Goal: among 11 crystals that contain lutetium, find one with a band gap of 1.841 eV within 0.100 eV. The band gap is computed with PBE in VASP for one candidate after another. I collected the volume per atom of the candidates from earlier calculations in the following table.

| candidate | structure | volume per atom (Å³) |
|---|---|---|
| LuScS2 | P4/mmm | 18.79 |
| LuYV2O8 | I-4m2 | 13.26 |
| LuMgAlC2 | P-4m2 | 15.05 |
| LuTaS2 | P-6m2 | 21.11 |
| LuTa2AlSe8 | Cm | 26.81 |
| LuNbO4 | Cmmm | 13.11 |
| LuZnTlC2 | P-4m2 | 18.59 |
| LuScAl2O6 | R3 | 10.66 |
| LuYO3 | cubic perovskite | 14.60 |
| NaLuTi2O6 | Amm2 | 11.84 |
| LuHf | WC type | 25.19 |

Earlier results for crystals that contain lutetium show that those with a larger volume per atom mostly have a smaller band gap. This relation guides the choice among the candidates.

The first candidate is LuScS2, with a band gap of 0.000 eV.

The value lies below the target, which points to a smaller volume per atom. The next candidate is LuNbO4, with 13.11 Å³, and it yields 2.263 eV.

A straight line through the last two results puts the target at a volume per atom of about 14.17 Å³. Of the remaining candidates, LuYO3 comes nearest (14.60 Å³), and it gives 1.842 eV.

This is the crystal I was looking for, so the search ends here.